The question: which of 13 crystals that contain indium has a mean nearest-neighbour distance of 2.5217 Å, within 0.0300 Å? The mean nearest-neighbour distance is calculated with optB86b-vdW in VASP 6.6.1, for one candidate at a time. For each candidate we already have the mean atomic mass:

```
candidate	structure	mean atomic mass (u)
In2Ni3Sn	P-6m2	87
YScIn2N4	Pmm2	52
InS	R3m	73
In2Sn	antifluorite	116
GaInSb2	P-4m2	107
GaIn2AsN2	P3m1	67
InTe	R3m	121
InN	rock salt	64
GaInTe2	P-6m2	110
InSe	R3m	97
AlInAs2	R3m	73
InS	rock salt	73
InSn	NiAs type	117
```

We use a rule from earlier results for crystals that contain indium. A higher mean atomic mass usually comes with a larger mean nearest-neighbour distance. This guides the choice.

1. First up is GaInTe2, with a result of 2.7019 Å.
2. This is above the target. Next comes InSe, whose mean atomic mass is lower: 97 u. It gives 2.6698 Å.
3. That is too high. So we pick a crystal with a lower mean atomic mass: In2Ni3Sn, whose mean atomic mass is 87 u. It gives 2.6245 Å.
4. A straight line through the last two results puts the target at a mean atomic mass of about 64 u. Of the candidates left, InN comes nearest, at 64 u, and it gave 2.3396 Å.
5. A higher mean atomic mass should bring the value up. So we try InS (R3m), at 73 u. The result is 2.5405 Å.

That is the crystal we wanted. It took five runs.